Finding the pressure that gives HfTiO4 (I-4m2) a target lattice parameter a

The target here is a lattice parameter a of 3.8676 Å for HfTiO4 (I-4m2), accepted within 0.0020 Å. Runs at different values of the pressure are calculated with PBEsol in VASP 6.6.1 until one meets it. The set of settings for which runs can be carried out is fixed to 0, 2.5, 5 and 10 GPa.

At 10 GPa, the first calculation gives 3.8436 Å. The current result is too low. Since pressure usually shortens the lattice parameters, the next setting is chosen on the side that corrects this, which is 5 GPa. It gives 3.8586 Å. A straight line through the last two runs reaches the target at about 2.0 GPa. The nearest available setting is 2.5 GPa, which gives 3.8677 Å. This result is within the tolerance, so the search ends here.